### Searching films that contain tellurium for a given electron affinity

Among 9 films that contain tellurium, which one has an electron affinity of 3.81 eV to within 0.03 eV? I find out by calculating candidates one by one with PBE+D3, in SIESTA. Before these calculations I relaxed the crystal structures with a different method, PBEsol.

I list the band gap of each candidate as found in earlier calculations.

```
candidate         crystal structure    film  band gap (eV)
Zn5Te4Se(100)                  Imm2   8.5 Å            2.2
Hg5Te4S(100)                   Imm2   6.8 Å            1.2
MgZn2Cd2Te5(010)               Imm2   6.7 Å            1.8
MgCdTeS(11-20)                 P3m1   4.3 Å            2.9
Cd5Te4S(11-20)                  R3m   6.8 Å            1.7
CdTe(10-10)                  P3_121  17.0 Å            0.8
ZnHgTeSe(11-20)                P3m1   8.6 Å            1.4
Zn2TeSe(11-20)                  R3m   6.2 Å            2.0
Hg2TeSe(11-20)                  R3m   6.7 Å            1.1
```

The choice is guided by a trend seen earlier for films that contain tellurium. Where the band gap is larger, the electron affinity is mostly smaller. A first calculation, for Zn5Te4Se(100), gives an electron affinity of 2.98 eV. To bring the value up I take CdTe(10-10), whose band gap of 0.8 eV is smaller. It yields 3.86 eV. On a straight line through the last two results the target lies at a band gap of about 0.9 eV, so I go to Hg2TeSe(11-20), which comes nearest among the rest at 1.1 eV. It yields 3.82 eV. With this result the crystal matches the target, and I stop.